Which of 10 crystals that contain indium has a minimum direct gap of 0.35 eV, within 0.03 eV? The minimum direct gap is calculated for one candidate at a time, with RPBE+D3 in VASP. Known mean nearest-neighbour distances from earlier calculations, listed by candidate:

<table>
<tr><th>candidate</th><th>mean nearest-neighbour distance (Å)</th></tr>
<tr><td>InAlSb2 (Pmn2_1)</td><td>2.72</td></tr>
<tr><td>AlGaIn2S6 (P-6m2)</td><td>2.46</td></tr>
<tr><td>In2O3 (R-3c)</td><td>2.16</td></tr>
<tr><td>InAlSb2 (R3m)</td><td>2.73</td></tr>
<tr><td>In2O3 (R3m)</td><td>2.16</td></tr>
<tr><td>InAlN2 (Pmn2_1)</td><td>1.96</td></tr>
<tr><td>InBP2 (P-4m2)</td><td>2.18</td></tr>
<tr><td>InAlSb2 (P-4m2)</td><td>2.74</td></tr>
<tr><td>In2O3 (R-3)</td><td>2.15</td></tr>
<tr><td>InB3N4 (P-43m)</td><td>1.72</td></tr>
</table>

Earlier results for crystals that contain indium show a trend. Those with a larger mean nearest-neighbour distance mostly have a smaller minimum direct gap. This guides the choice of the next candidate. Starting candidate: In2O3 (R3m), with 0.80 eV. The value is too high, so the search moves to a larger mean nearest-neighbour distance. AlGaIn2S6 has 2.46 Å, and its result is 0.34 eV. This is the crystal the search was for. The search ends.